Among 10 crystals of space group R3m, one with an effective electron mass of 0.12 mₑ, within 0.02 mₑ, is sought. Candidates are calculated one at a time with LDA in the unnamed plane-wave code. Each candidate's minimum direct gap is known from earlier calculations and appears in the following table.

| candidate | minimum direct gap (eV) |
|---|---|
| AlInP2 | 1.4 |
| Al5As3P2 | 2.2 |
| CsLiTaNbO6 | 2.5 |
| Lu3GaInN5 | 1.5 |
| Ti2AlPt2P | 0.6 |
| AlInCdO4 | 1.2 |
| Ga2AsP | 1.0 |
| Mg3Cd5Te6Se2 | 0.5 |
| ScInCdO4 | 1.3 |
| Y3GaInN5 | 1.5 |

Within crystals of space group R3m, minimum direct gap and effective electron mass mostly rise together in earlier results, with a larger minimum direct gap giving a larger effective electron mass. This guides which candidate comes next.

First up is Lu3GaInN5, with a result of 0.38 mₑ.

That is too high, so a crystal with a smaller minimum direct gap comes next: Ti2AlPt2P, with 0.6 eV. It gives 0.51 mₑ.

Against expectation, the value for Ti2AlPt2P moves off target. Other factors besides minimum direct gap play a part, and the search goes on. Since the value is too high, Mg3Cd5Te6Se2 follows, with its smaller minimum direct gap of 0.5 eV. The result is 0.12 mₑ.

Its result matches the target of 0.12 mₑ within the tolerance, and the search stops after three runs.